This part asks at which biaxial strain in the (100) plane the density of TiNiSi (Pnma) comes to 5.51 g/cm³, with a tolerance of 0.02 g/cm³. To answer this, calculations were run with PET-MAD-S 1.6 in UPET. Only a fixed set of settings is available for the runs, namely -1.5, 0, +1.5 and +3 %.

Starting at 0 %, the calculated value is 5.73 g/cm³. The current result is too high. From physics it is known that stretching a crystal usually lowers its density. Following this, the next run used +3 % and gave 5.52 g/cm³. This is within the tolerance of the target, so the search ends here.